Here the target is a band gap of 0.990 eV for Si4SnC5 (R3m), within 0.009 eV, and the quantity we vary is the pressure. Calculations are done with PBE in CP2K 2026.2. Keep in mind that calculations are available only at 0, 3, 6, 9 and 12 GPa, so the answer has to be one of these settings.

Starting at 0 GPa, we find 1.078 eV. Result of the first run, at an extreme setting: too high. Settings on one side are therefore excluded, and 3 GPa is run next. It gives 1.032 eV. Fitting a straight line to the last two results suggests 5.7 GPa. Rounding to the nearest available setting, we run 6 GPa and get 0.987 eV. This meets the target of 0.990 eV within the tolerance, so no further runs are needed.